## The biaxial strain in the (0001) plane at which SrCaNCl (R3m) reaches a given density

To find the biaxial strain in the (0001) plane at which SrCaNCl (R3m) has a density of 3.269 g/cm³ (within 0.009 g/cm³), calculations were run with PBE using the unnamed plane-wave code. Within this data set, results can only be looked up at 0, +1.2, +2.4 and +3.6 %.

The search starts at 0 %, where the result is 3.446 g/cm³.
We know that stretching a crystal usually lowers its density. With the value so far too high, the next run is placed at +1.2 %. It gives 3.386 g/cm³.
The last two runs define a straight line that meets the target at about +3.5 %. The nearest setting available is +3.6 %, where the calculation gives 3.272 g/cm³.
This is within the tolerance, and the search ends after three runs.